Which of the crystals of three elements has the wanted band gap

This section searches 15 crystals of three elements for a band gap of 4.3 eV, with a tolerance of 0.2 eV. The calculations use PBEsol in the unnamed code and proceed candidate by candidate. The mean atomic mass of every candidate is already known. The table lists it.

```
candidate         structure  mean atomic mass (u)
Ca3PbO                Pm-3m                 68.69
CsCr3Sb5             P6/mmm                 99.74
Rb2NiO2              I4/mmm                 52.33
Cs2SnI6               Fm-3m                127.33
AlBN2          chalcopyrite                 16.45
H2CI2                  Fmm2                 53.57
SnPbO3     cubic perovskite                 74.78
K2MoO4                 C2/m                 34.02
AgGaS2         chalcopyrite                 60.43
Tl2GeF6               P-3m1                 66.15
LaCrO3     cubic perovskite                 47.78
CsGeBr3    cubic perovskite                 89.05
NH4Br                 P-43m                 16.32
KVF3       cubic perovskite                 29.41
BaTiO3                 Amm2                 46.64
```

Among crystals of three elements, a higher mean atomic mass has in earlier results mostly gone together with a smaller band gap. The search draws on this tendency.

We begin with CsGeBr3, which gives 0.3 eV.

This is too low, so a crystal with a lower mean atomic mass comes next. It is NH4Br, with a mean atomic mass of 16.32 u, and it gives 4.2 eV.

The result falls within the tolerance around the target. This crystal is therefore the one looked for, found after two runs.